**Locating a given volume per atom among crystals of space group Cc**

Calculations with PBE in the unnamed code are used to find, among 9 crystals of space group Cc, one whose volume per atom equals 31.35 Å³ within 0.70 Å³. One candidate is calculated at a time. Listed below is the mean atomic mass of each candidate, which is known beforehand.

```
candidate  mean atomic mass (u)
HfTaN3                     80.3
BeCd2Te3                  102.8
Al2O3                      20.4
Ga2O3                      37.5
AlIn2As3                   80.2
BeCd2S3                    55.0
Cs                        132.9
ZnBe2O3                    21.9
Ga2BAs3                    62.5
```

In earlier results for crystals of space group Cc, the volume per atom was mostly larger when the mean atomic mass was higher. This tendency is used to select among the candidates.

1. The first calculation, for ZnBe2O3, yields 8.49 Å³.
2. Too low, so the search moves to a higher mean atomic mass. BeCd2S3, with 55.0 u, gives 21.37 Å³.
3. The straight line through the two most recent results reaches the target at a mean atomic mass of about 80.6 u. HfTaN3, whose mean atomic mass of 80.3 u is nearest, yields 13.03 Å³.
4. HfTaN3 moved the result away from the target, showing that the mean atomic mass is not all that matters. Since the result is below target, BeCd2Te3 is chosen for its higher mean atomic mass of 102.8 u. It gives 30.96 Å³.

With this result the target of 31.35 Å³ is met within the tolerance, and this crystal is therefore the answer.